The question for ZnSnSeS (single layer) is which strain along the line at right angles to a shortest lattice vector under uniaxial stress gives a minimum direct gap of 1.192 eV within 0.010 eV. Runs with HSE06 in VASP 6.6.1 settle it. Structures used here come from earlier relaxations with PBEsol. The available runs cover -2, -1, 0, +1 and +2 % and no other settings.

The search begins at 0 %, which gives 1.166 eV. The result falls short of the target. To find the direction, we run at -1 % and obtain 1.104 eV.

Since the last step moved away from the target, we try +2 % on the other side. The result is 1.305 eV. The target sits between the runs at 0 % and +2 %. At +1 %, between them, the value is 1.239 eV. Between the neighbouring settings 0 % and +1 %, the result passes 1.192 eV, but neither setting lands within the tolerance. The best available is 0 %, which gives 1.166 eV. Interpolating linearly between the two results gives an estimate of about +0.4 %.